Runs with PBEsol in Quantum ESPRESSO are used to find the strain along [0001] under uniaxial stress at which GaInN2 (R3m) reaches a phonon-limited electron mobility at 300 K of 2646 cm²/(V s). A deviation of up to 8 cm²/(V s) is accepted. For the mobility, the bands were fitted to HSE06 in VASP, and the electron–phonon couplings come from a GGA in Quantum ESPRESSO. The runs are limited to -0.5, 0, +0.5 and +1 %.

We start at 0 %. The result is 2591 cm²/(V s). This is too low. One run does not show which way to go. A second run at +1 % gives 2705 cm²/(V s).

A linear estimate from the last two runs points to about +0.48 %. We run at +0.5 %, the closest setting available. The result is 2646 cm²/(V s). This falls within the tolerance of the target value, 2646 cm²/(V s). The search ends after three runs.

The runs appear below in the order in which they were carried out.

<table>
<tr><th>strain (%)</th><th>electron mobility at 300 K (cm²/(V s))</th></tr>
<tr><td>0</td><td>2591</td></tr>
<tr><td>1</td><td>2705</td></tr>
<tr><td>0.5</td><td>2646</td></tr>
</table>